### Target mean nearest-neighbour distance of Mg2Si (antifluorite): scan over share of Si replaced by Ge

Calculations with PET-OMat-S in UPET 0.3.1 were run for Mg2Si (antifluorite) to find the share of Si replaced by Ge giving a mean nearest-neighbour distance of 2.765 Å, within 0.001 Å. Calculations were possible only at 0, 25, 50, 75 and 100 %, so the search was restricted to these settings.

At 25 %, the first calculation gave 2.759 Å. Because the value was too low and one run could not tell the direction, the next run was placed at 50 %. It gave 2.762 Å.

Drawing a straight line through the last two results gave about 75 % for the target. The run at 75 %, the nearest possible setting, gave 2.765 Å. That result was close enough to 2.765 Å, so the search stopped after three runs.

The table below lists all runs described above, in the order in which they were made.

| share replaced (%) | mean nearest-neighbour distance (Å) |
|---|---|
| 25 | 2.759 |
| 50 | 2.762 |
| 75 | 2.765 |